At what share of Ge replaced by Si does the lattice parameter a of Ge (diamond) come to 5.67 Å, within 0.01 Å? This is answered by calculations with PBEsol, carried out in VASP 6.6.1. Calculations exist at 0, 25, 50, 75 and 100 %. Settings in between were not run.

A first run is made at 75 %. It gives 5.49 Å. The value is below the target, and a single run does not show the direction to take. A second run at 25 % gives 5.60 Å. Since the last step did not go far enough, 0 % is tried next, and it gives 5.67 Å. This meets the target of 5.67 Å within the tolerance. The search took three runs in total.